# Biaxial strain in its plane as a control on the electron affinity of Bi2Se3 (single layer)

We search for the biaxial strain in its plane that brings the electron affinity of Bi2Se3 (single layer) to 5.50 eV within 0.02 eV, using PBE in GPAW 26.7.0. Runs are available at 0, +1, +2 and +3 % and at no other setting.

The first run, at +1 %, gives 5.25 eV. Too low so far. Lacking a direction from a single run, we calculate at +2 % and obtain 5.37 eV.

The linear estimate from the last two runs points to about +3.1 %, so we run at +3 %, the closest available setting. It yields 5.49 eV. The result lies within the tolerance, which ends the search after three runs.